**Looking through films that contain lead for a target ionisation energy**

The question was which of 12 films that contain lead comes to an ionisation energy of 5.728 eV, within 0.050 eV. I calculated the ionisation energy one candidate at a time with LDA in CP2K. I should add that the structures used here had already been relaxed with PBE. Each candidate's band gap was already available from earlier calculations, and the table below lists them.

```
candidate,crystal structure,film,band gap (eV)
PbS(10-10),P6_3mc,3.6 Å,0.767
Ge3SnPb2(100),I-4m2,4.5 Å,0.415
CdPbTeSe(11-20),R3m,6.5 Å,1.515
K2Pb2SbP(11-20),P3m1,8.9 Å,0.380
TiSnPb2O6(010),Amm2,8.0 Å,2.100
SnPb4Se5(11-20),R-3m,8.7 Å,0.841
SiPbC2(11-20),P3m1,3.4 Å,0.709
Si3PbC4(11-20),P3m1,8.1 Å,0.254
ZrTiPb2O6(010),Amm2,4.0 Å,1.401
CaAl2SiPb(11-20),P3m1,8.7 Å,0.235
Sn4PbSe5(100),I4/mmm,8.6 Å,0.765
SiGe2Pb(010),Cm,4.2 Å,0.433
```

The choice was guided by earlier results for films that contain lead, where those with a larger band gap mostly also have a higher ionisation energy.

1. My first choice was CaAl2SiPb(11-20), and its ionisation energy turned out to be 3.914 eV.
2. The value fell short, so I went on to TiSnPb2O6(010), whose band gap of 2.100 eV is larger. It came out at 5.719 eV.

This is therefore the crystal the search was meant to find, reached after two runs.